**Finding the thickness of a film with (111) faces at which TiGa3 (Cu3Au type) reaches a target density of states near the Fermi level**

At which thickness of a film with (111) faces does the density of states near the Fermi level of TiGa3 (Cu3Au type) reach 0.555 states/eV per atom, within 0.010 states/eV per atom? Calculations with r2SCAN in the unnamed plane-wave code answer this. Runs can only be done at 4.5, 6.8, 9.1 and 11.4 Å. Nothing in between is available.

The first run, at 6.8 Å, gives 0.523 states/eV per atom. With the value too low and no trend from one run, the next calculation at 11.4 Å gives 0.291 states/eV per atom. Wrong direction: the next setting is 4.5 Å, on the opposite side, and it yields 0.552 states/eV per atom. That is close enough to the target of 0.555 states/eV per atom, so the search stops here after three runs.